We look among 11 crystals of space group R3 that contain oxygen for one with a transverse speed of sound of 2.55 km/s, within 0.07 km/s. The transverse speed of sound is calculated with MACE-MPA-0+D3(BJ) in MACE, one candidate after another. For each candidate, the volume per atom is already known from earlier calculations, and we list it below.

```
candidate       volume per atom (Å³)
LaGaBi2O6                       14.9
LaScAlBiO6                      12.2
Li4Ta3NbO12                     10.6
Mg2SiSnO6                       10.1
LuAl2GaO6                        9.9
Na2BiSbO6                       13.6
HfZnCdGeO6                      11.2
TiPbBi2O6                       15.1
ScAl2Ga2In3O12                  10.7
LaGaB2O6                        11.8
Mg3ZnSi2Sn2O12                  10.2
```

Among crystals of space group R3 that contain oxygen, a larger volume per atom mostly goes with a lower transverse speed of sound, as earlier results show. This tells us which candidates to try first.

The search opens with Mg2SiSnO6, which gives 4.41 km/s. The result lies above the target, and we therefore turn to a crystal with a larger volume per atom: Na2BiSbO6, whose volume per atom is 13.6 Å³. It gives 2.51 km/s. This value lies within the tolerance of the target, so this crystal is the one we were looking for.